# Finding the biaxial strain in the (0001) plane that gives Si4PbC5 (R3m) a chosen volume per atom

The question is which biaxial strain in the (0001) plane brings the volume per atom of Si4PbC5 (R3m) to 12.29 Å³, within 0.03 Å³. Runs with PET-MAD-S 1.6 in UPET are used to find it. The calculations are available only at the following settings: -1.2, 0, +1.2 and +2.4 %.

The first run, at +1.2 %, gives 12.06 Å³. The last result was too low. The correction follows from the fact that stretching a crystal usually gives it more volume. The next run was made at +2.4 %. This gave 12.30 Å³. The target was 12.29 Å³, and this result lies within the tolerance. The search therefore ends.